# Finding a set ionisation energy among films that contain bismuth

Question: which of 11 films that contain bismuth has an ionisation energy of 8.190 eV, within 0.100 eV? The ionisation energy is calculated with HSE06@PBE in GPAW, one candidate at a time. Relaxation of the structures was done earlier, with PBEsol. Band gap for each candidate, from earlier calculations:

| candidate | crystal structure | film | band gap (eV) |
|---|---|---|---|
| TaBiO4(110) | I4_1/amd | 7.9 Å | 4.36 |
| CdBiS2Cl(001) | Pnma | 12.5 Å | 1.89 |
| Bi2O3(010) | P2_1/c | 8.1 Å | 3.47 |
| GaBiO3(11-20) | R3c | 11.0 Å | 3.58 |
| In5Bi2Sb3(110) | – | 12 Å, Bi at the surface | 0.96 |
| TlBiTeSe(11-20) | R3m | 4.4 Å | 1.78 |
| CsBiBrF5(11-20) | – | 8 Å, Br at the surface | 3.12 |
| CsBiF6(11-20) | R-3 | 4.0 Å | 5.68 |
| SrBiSbO6(11-20) | P312 | 8.2 Å | 2.59 |
| InBiS3(010) | P2_1/m | 5.8 Å | 1.96 |
| Bi2SO2(100) | I4/mmm | 7.6 Å | 2.44 |

For films that contain bismuth, band gap and ionisation energy mostly rise together: a larger band gap, a higher ionisation energy. This guides which candidate comes next. First candidate: CsBiBrF5(11-20), with 8.655 eV. The result is above the target. SrBiSbO6(11-20) has a smaller band gap (2.59 eV) and is tried next. It gives 8.240 eV. This crystal meets the target. Done.